Search among crystals that contain chlorine for a given mean nearest-neighbour distance

The search covers 11 crystals that contain chlorine and looks for a mean nearest-neighbour distance of 3.1006 Å within 0.0200 Å. Each candidate is calculated in turn with PET-OMAD-S+D3(BJ) in UPET.

The mean atomic mass of each candidate is already known:

```
candidate,mean atomic mass (u)
Mg4AsCl5 (P-62m),35
Li5AgCl6 (C2/m),30
MgCl2 (R-3m),32
MgZnCl4 (P2/m),39
SrCl2 (fluorite),53
Cs2Sn2Br3Cl3 (P4mm),85
CaCl2 (fluorite),37
Mg2PCl (P-6m2),29
AlCl3 (C2/m),33
CsRbPb2Cl6 (P4/mmm),85
BaCl2 (fluorite),69
```

Among crystals that contain chlorine, earlier results show that a higher mean atomic mass mostly goes with a larger mean nearest-neighbour distance. This guides the choice of candidates.

1. Mg2PCl comes first and gives 2.5459 Å.
2. The result lies below the target, so the search moves to a higher mean atomic mass. BaCl2, at 69 u, gives 3.1025 Å.

The crystal therefore meets the target 3.1006 Å, which completes the search.